Finding the volume per atom that gives ReSb (zinc blende) a set pressure

Find, with PBEsol in VASP 6.6.1, the volume per atom that gives ReSb (zinc blende) a pressure of 6.5 GPa within 0.3 GPa. The search is restricted to the settings 25.016, 25.285, 26.339 and 26.41 Å³.

At 25.285 Å³: 5.0 GPa. Value too low. Since a smaller volume means a higher pressure, next: 25.016 Å³, giving 6.5 GPa. This matches 6.5 GPa within the tolerance. The search ends after two runs.